### Target uniaxial stress for W3MoO12 (Cm): search over strain along [100] under uniaxial stress

This search targets a uniaxial stress of 1.9 GPa, within 0.1 GPa, for W3MoO12 (Cm), varying the strain along [100] under uniaxial stress. All runs use r2SCAN in VASP. Calculations are available only at the following settings: -2.4, -1.2, +1.2 and +2.4 %.

Starting at +2.4 %, the calculation returns 2.1 GPa. It is known that more stretching needs more tensile stress. As the value was too high, the search moved to +1.2 %, and the result was 1.8 GPa.

With 1.8 GPa at +1.2 %, the target of 1.9 GPa is met. In total, two runs were made. By interpolation between the runs, the value 1.9 GPa corresponds to about +1.60 %.